On the pressure required for a given volume per atom of NbWMo2S8 (Pmm2)

The aim is to find the pressure at which the volume per atom of NbWMo2S8 (Pmm2) equals 16.2 Å³, within a tolerance of 0.1 Å³. The calculations use PBE+D3(BJ) in VASP. The set of settings at which calculations were possible is limited to 0, 1.5, 3 and 6 GPa.

Calculated at 0 GPa, the value is 17.5 Å³. At this stage the result is too high. It is known that pressure lowers the volume per atom, and the search therefore moves to 1.5 GPa. This setting gives 17.1 Å³. The last two results, joined by a straight line, indicate a setting of about 4.9 GPa. The next run uses the closest available value, 6 GPa, and gives 16.2 Å³. The target is thus reached within the tolerance, and the search ends here.

The following table gathers the runs described in this section, listed in the order in which they were performed.

```
pressure (GPa)  volume per atom (Å³)
0                               17.5
1.5                             17.1
6                               16.2
```